### Matching a target band gap in ZrHfSe4 (single layer) through the share of Se replaced by S

At what share of Se replaced by S does ZrHfSe4 (single layer) get a band gap of 1.713 eV, within 0.060 eV? Calculations with GLLB-SC in GPAW 26.7.0 answer that. The crystal structures had been relaxed with PBEsol before these calculations. Runs were only possible at 0, 37.5, 62.5, 75 and 100 %, so the answer is limited to those points.

The first run, at 100 %, gives 2.212 eV. With the first run at the end of the range already too high, the search could only move one way. Running 62.5 % gave 1.568 eV.

The last two results, joined by a straight line, hit the target at roughly 71 %. So next is 75 %, giving 1.745 eV. With that, the target is met within tolerance and no further runs are needed.